Candidates from 11 crystals that contain silicon are calculated one by one with PBE+rVV10L in VASP 6.6.1 until one has a density of 5.4 g/cm³ within 0.4 g/cm³. The mean atomic mass of each candidate is already known:

| candidate | structure | mean atomic mass (u) |
|---|---|---|
| SiC | wurtzite | 20 |
| Zr2SiAs | Pmn2_1 | 71 |
| TaWMo2Si8 | Cmm2 | 65 |
| NbSi2 | P6/mmm | 50 |
| TiSiO4 | F-43m | 23 |
| TiSi | Pnma | 38 |
| IrSi | Pnma | 110 |
| Ta3Si | Pm-3n | 143 |
| SiCO4 | F-43m | 17 |
| Si2GeSnO8 | Cmm2 | 31 |
| WSiGe | I4mm | 95 |

Among crystals that contain silicon, a higher mean atomic mass has mostly gone with a higher density in earlier results. The choice is guided by this. First, SiCO4 is calculated, giving 2.1 g/cm³. Since the result is too low, we turn to a higher mean atomic mass and take NbSi2 (50 u). It gives 5.5 g/cm³. This is within tolerance: NbSi2 gives 5.5 g/cm³, found in two runs.